Problem: find the strain along [010] under uniaxial stress for which the mean nearest-neighbour distance of WMoO4 (Cmmm) is 1.973 Å, within 0.001 Å. Method: calculations with PBE, carried out in the unnamed code. Runs are possible at -1.5, -0.75, 0, +0.75 and +1.5 % and at no other setting.

A first run is made at 0 %, and it gives 1.979 Å.

The value so far is too high. Since stretching a crystal usually moves its atoms apart, the next setting to try is −0.75 %, which gives 1.973 Å.

That result is close enough to 1.973 Å, and the search stops after two runs.